We wanted to find the strain along [110] under uniaxial stress at which the density of AlCuPt2 (P4/mmm) came to 14.54 g/cm³, within 0.01 g/cm³, and answered this with PBEsol calculations in SIESTA. Runs could be carried out only at -1.5, 0, +1.5 and +3 %, so the search was restricted to these settings.

Starting at 0 %, we found 14.62 g/cm³. At this stage the value was too high. It is known that stretching a crystal usually lowers its density. The search therefore continued with +3 %, and the result was 14.49 g/cm³. According to a straight line through the two latest points, the target lay near +1.8 %. A run at +1.5 %, as close to this as possible, gave 14.54 g/cm³. With the result inside the tolerance around the target of 14.54 g/cm³, the search finished after three runs.